Finding the strain along [100] under uniaxial stress for a target density in NbMoSi2Ge2 (F222)

We look for the strain along [100] under uniaxial stress at which NbMoSi2Ge2 (F222) has a density of 7.15 g/cm³. A deviation of up to 0.01 g/cm³ is accepted. The calculations use PBE in VASP 6.6.1. Runs can be carried out at -2.25, -1.5, -0.75 and 0 % and at no other settings.

We begin with a run at 0 %. This gives 7.13 g/cm³. At this point the value is too low. The relevant fact is that stretching a crystal usually lowers its density. This points to -1.5 % as the next setting. The run gives 7.18 g/cm³.

A straight line through the last two runs reaches the target at about -0.60 %. The nearest available setting is -0.75 %. It gives 7.15 g/cm³. This is within the tolerance of the target. The search stops here.

The table below gives each run in turn. The sequence matches the order of the work.

| strain (%) | density (g/cm³) |
|---|---|
| 0 | 7.13 |
| -1.5 | 7.18 |
| -0.75 | 7.15 |